The aim of this search is to find the biaxial strain in the (001) plane at which the strain normal to the plane of AlN (zinc blende) reaches 1.701 %, within 0.200 %. Each run is a PBEsol calculation in VASP 6.6.1. Only the settings -1.6, -0.8, +0.8 and +1.6 % can be computed.

A first run is made at -0.8 %. It gives 0.865 %.

So far the value is too low. It is known that a crystal that is stretched in a plane usually gets thinner across it, and this points to -1.6 % as the next setting. The run there returns 1.696 %. This result is within the tolerance, so the search ends here.